The aim of this numerical experiment is to find, among 9 films that contain silicon, one whose surface energy is 1.5 J/m² within 0.1 J/m². The surface energy is calculated with PBEsol in GPAW, one candidate at a time. For each candidate, the mean nearest-neighbour distance is already known from previous calculations, as the table shows.

```
candidate,crystal structure,film,mean nearest-neighbour distance (Å)
SiC(100),Ama2,5.7 Å,1.6939
Si2GeC(11-20),R3m,10.1 Å,2.0174
SiGe5C6(10-10),P31m,14.3 Å,1.7431
WMoSi4(100),C2/m,11.7 Å,2.5522
ZrTiSi4(110),F222,8.5 Å,2.5391
TiMoSi4(110),F222,6.1 Å,2.4465
Ta3Si5Ge(001),C2,13.2 Å,2.5767
WSiGe(100),Cmmm,9.2 Å,2.5460
SiGeO4(100),P2_1,4.3 Å,1.6638
```

Since earlier results for films that contain silicon show a higher surface energy mostly accompanying a larger mean nearest-neighbour distance, this relation serves as a guide in the search.

1. The first candidate is Ta3Si5Ge(001), for which the surface energy comes out as 2.6 J/m².
2. Since the result lies above the target, we turn to a crystal with a smaller mean nearest-neighbour distance, namely Si2GeC(11-20) at 2.0174 Å. It gives 0.5 J/m².
3. Since the result lies below the target, we turn to a crystal with a larger mean nearest-neighbour distance, namely TiMoSi4(110) at 2.4465 Å. It gives 2.6 J/m².

With the target set at 1.5 J/m², the computed values and the rule behind the search indicate that the crystal sought should have a mean nearest-neighbour distance somewhere between 2.0174 Å and 2.4465 Å. None of the untried candidates lies in that range, so the search ends after three runs. The result that came nearest was 0.5 J/m², obtained for Si2GeC(11-20).